Searching among crystals of space group Cmmm for a given density of states near the Fermi level

We are given 11 crystals of space group Cmmm and wish to find one whose density of states near the Fermi level lies within 0.03 states/eV per atom of 0.49 states/eV per atom. The density of states near the Fermi level is computed for a single candidate at a time, with revPBE in SIESTA. Before these calculations were made, each structure was relaxed using PBE.

We start from the following table, which gives the known mean atomic mass of each candidate.

| candidate | mean atomic mass (u) |
|---|---|
| Fe5Pt2Ru | 96 |
| Fe3Co2Pt | 80 |
| RuGeO4 | 40 |
| TiVO4 | 27 |
| TiNbO4 | 34 |
| Cr2AlB2 | 31 |
| VGeO4 | 31 |
| Al5Ni | 32 |
| MnFe2 | 56 |
| ZrMo3N4 | 54 |
| AlFe2B2 | 32 |

We are guided by earlier results for crystals of space group Cmmm: within this group, a higher mean atomic mass mostly goes with a higher density of states near the Fermi level.

1. For the first candidate, Fe3Co2Pt, we obtain a density of states near the Fermi level of 0.92 states/eV per atom.
2. Too high, so a lower mean atomic mass is wanted. We take ZrMo3N4 (54 u), which yields 0.65 states/eV per atom.
3. A straight line through the last two results puts the target at a mean atomic mass of about 39 u. Of the candidates left, RuGeO4 (40 u) comes nearest, and it gives 0.53 states/eV per atom.
4. Drawing a straight line through the two most recent results, we expect the target near a mean atomic mass of 35 u. The closest remaining candidate is TiNbO4, at 34 u, which yields 0.59 states/eV per atom.
5. Against expectation, TiNbO4 moves us away from the target, so the mean atomic mass alone cannot guide the choice. We go on. To bring the value down, we move to TiVO4, whose mean atomic mass of 27 u is lower. Its result is 0.49 states/eV per atom.

This is the crystal we were looking for, so the search ends here.